Searching among crystals that contain oxygen for a crystal with a prescribed mean nearest-neighbour distance

Which of 12 crystals that contain oxygen has a mean nearest-neighbour distance of 1.477 Å, to within 0.020 Å? To answer this, the mean nearest-neighbour distance is calculated candidate by candidate with PBEsol, using Quantum ESPRESSO.

The table below gives the known mean atomic mass of all candidates.

| candidate | structure | mean atomic mass (u) |
|---|---|---|
| NaLaO2 | R-3m | 48 |
| GaO | I4/mmm | 43 |
| NbWCO | P3m1 | 76 |
| ScInSi2O7 | C2 | 30 |
| Al2O3 | Ia-3 | 20 |
| KLaC2O6 | C2/m | 30 |
| BPO4 | I-4 | 18 |
| ZrTi3O8 | Pm | 30 |
| Ti3NO3 | R-3m | 29 |
| BaSrTi2O6 | P4/mmm | 42 |
| NaTaO3 | Pnma | 50 |
| ZnHgSeSO8 | Pm | 42 |

In earlier results for crystals that contain oxygen, those with a higher mean atomic mass have mostly shown a larger mean nearest-neighbour distance too, and the selection of candidates relies on this.

We begin with ScInSi2O7, and the calculation gives 1.718 Å.

The result is above the target, so we continue with BPO4, a candidate with a lower mean atomic mass (18 u), and obtain 1.479 Å.

This crystal thus meets the target within the tolerance, which concludes the search after two runs.